We seek the share of Se replaced by S at which the mean nearest-neighbour distance of BeSe (zinc blende) reaches 2.1647 Å within 0.0100 Å, using calculations with LDA in GPAW 26.7.0. Computations were restricted to 0, 25, 50, 75 and 100 %.

The calculation at 100 % comes first and gives 2.0807 Å. The value from the first run, made at an extreme setting, is below the target. The search therefore moves to the settings on one side, starting with 75 %, which gives 2.1025 Å. A linear estimate from the last two runs puts the target at about 4 %. The nearest setting available is 0 %, which gives 2.2038 Å. A straight line through the last two runs reaches the target at about 29 %. The nearest available setting, 25 %, gives 2.1428 Å. Between the neighbouring settings 0 % and 25 % the result passes the target of 2.1647 Å, yet neither run is within tolerance. The nearest result is 2.1428 Å, from 25 %. Interpolating linearly gives about 16 % for the target.